# Search among crystals of space group R3m for a wanted minimum optical phonon frequency

Of 10 crystals of space group R3m, which reaches a minimum optical phonon frequency of 38.6 cm⁻¹ (tolerance 4.0 cm⁻¹)? Each candidate is calculated in turn with PBE in the unnamed plane-wave code. Mean nearest-neighbour distance of each candidate, from earlier calculations:

```
candidate    mean nearest-neighbour distance (Å)
Cd3Hg2Se2S3                                 2.60
In4CdAs4Se                                  2.66
HgPbTe2                                     2.95
MgZn4S5                                     2.37
ZnPb3Se3S                                   2.60
MgSnN2                                      2.07
Ti2InNi2P                                   2.38
GeSnTeSe                                    2.87
GaInBiP                                     2.54
TaNb3C3                                     2.20
```

Earlier results for crystals of space group R3m show that a larger mean nearest-neighbour distance mostly goes with a lower minimum optical phonon frequency. This guides the choice of the next candidate.

Starting with ZnPb3Se3S, the minimum optical phonon frequency comes out as 11.8 cm⁻¹.

Being below the target, this result points to a crystal with a smaller mean nearest-neighbour distance. Ti2InNi2P, whose mean nearest-neighbour distance is 2.38 Å, gives 122.7 cm⁻¹.

A linear estimate through the last two points gives a mean nearest-neighbour distance of about 2.55 Å. Candidate GaInBiP (2.54 Å) is nearest and gives 40.5 cm⁻¹.

This crystal meets the target within tolerance, found after three runs. End of search.